## Pb2SeS (R-3m): setting the mean nearest-neighbour distance by changing the biaxial strain in the (0001) plane

For Pb2SeS (R-3m), the biaxial strain in the (0001) plane is changed until the mean nearest-neighbour distance is 3.0108 Å, within 0.0020 Å. All runs are done with PBEsol in VASP. Only the values 0, +1.5, +3 and +4.5 % can be sampled in the calculations.

The first run, at 0 %, gives 2.9816 Å. The value so far is too low. We know that stretching a crystal usually moves its atoms apart. The next run therefore used +1.5 %. It gave 2.9959 Å. From a straight line through the last two points, the target lies at about +3.1 %. The run at +3 % gives 3.0105 Å. The value is within the tolerance. No further runs are needed. The search took three runs.